This search determines the share of S replaced by Se that gives ZnCd4S5 (Cm) an effective hole mass of 0.270 mₑ within 0.007 mₑ. Each run is a PBEsol calculation in GPAW. No runs can be made at settings other than 0, 20, 60, 80 and 100 %.

The first run, at 100 %, gives 0.174 mₑ. Starting from an extreme setting gave a value that is too low. That leaves settings on one side only, and the next run, with 80 %, gives 0.175 mₑ. Since the last step fell short of the target, the next setting is 60 %. The result is 0.203 mₑ. From a straight line through the two latest points, the target lies at about 12 %. At 20 %, the nearest setting, the result is 0.268 mₑ. This meets the target within the tolerance. The search ends after four runs.